Target: a Young's modulus of 81 GPa, with a tolerance of 9 GPa, from a pool of 15 crystals that contain aluminium. We calculate candidates one by one with rev-vdW-DF2 in VASP.

Earlier calculations give the formation energy of each candidate. The table below lists them.

| candidate | structure | formation energy (eV/atom) |
|---|---|---|
| AlIn3Se4 | Cm | -0.54 |
| AlN | wurtzite | -1.60 |
| Ta3AlC | Pm-3m | -0.12 |
| AlGaIn2Te4 | P3m1 | -0.31 |
| Al2TeSe | P6_3mc | -0.53 |
| AlSiTe | R-3m | -0.25 |
| Al2TeSe | P3m1 | -0.53 |
| Al3InSe4 | Cm | -0.67 |
| AlGaSbP | Pmm2 | -0.27 |
| AlSiPS | P3m1 | -0.58 |
| AlBAsN | R3m | -0.64 |
| AlGaSbAs | Pmm2 | -0.24 |
| AlSiSe | R-3m | -0.51 |
| AlBCO | P3m1 | -1.22 |
| Al5BN6 | P-62m | -1.03 |

Among crystals that contain aluminium, a higher formation energy has mostly gone with a lower Young's modulus in earlier results. That guides which candidate we try.

First up is AlBAsN, which gives 252 GPa. That is too high, so the next pick has a higher formation energy: AlGaSbAs, at -0.24 eV/atom. It gives 83 GPa. The search stops with this crystal, since it is the one we were looking for.